Our aim is to find the strain along [0001] under uniaxial stress at which NbN (NiAs type) has a minimum optical phonon frequency of 176 cm⁻¹, within 1 cm⁻¹. To this end we carry out a series of MACE-MPA-0 calculations in MACE 0.3.16. In answering this, we are restricted to the settings at which a run can be made, namely 0, +1, +2 and +3 %.

Starting at 0 %, we obtain 189 cm⁻¹. The first run was made at one end of the range of settings, and its value came out too high. Only settings on one side of it are left to try, so we turn next to +1 %, which gives 185 cm⁻¹.

If we draw a straight line through the last two results, it meets the target at roughly +3.2 %. We therefore run at +3 %, the closest setting available, and obtain 176 cm⁻¹. The result therefore lies close enough to the target of 176 cm⁻¹, and we stop after three runs.